Which of these 11 crystals of space group P6_3/m has a maximum zone-centre phonon frequency without LO shift of 122.77 cm⁻¹, within 30.00 cm⁻¹? Each candidate is calculated in turn, with r2SCAN in the unnamed code. From earlier calculations, the mean nearest-neighbour distance is known for every candidate. It is listed below.

```
candidate,mean nearest-neighbour distance (Å)
Ba4Ta2O9,2.153
Sn3N4,2.030
AcI3,3.431
Si3N4,1.732
Si3Sb4,2.622
Ge3P4,2.334
AcCl3,3.040
AcBr3,3.208
Ge3As4,2.468
Ge3Sb4,2.698
Si3P4,2.231
```

Earlier results for crystals of space group P6_3/m show a trend. Those with a larger mean nearest-neighbour distance mostly have a lower maximum zone-centre phonon frequency without LO shift. This guides the choice.

The first candidate is AcCl3. Its maximum zone-centre phonon frequency without LO shift comes out at 240.84 cm⁻¹. Too high. Next comes a crystal with a larger mean nearest-neighbour distance, AcBr3 (3.208 Å). Result: 150.50 cm⁻¹. This crystal matches the target 122.77 cm⁻¹. The search stops after two runs.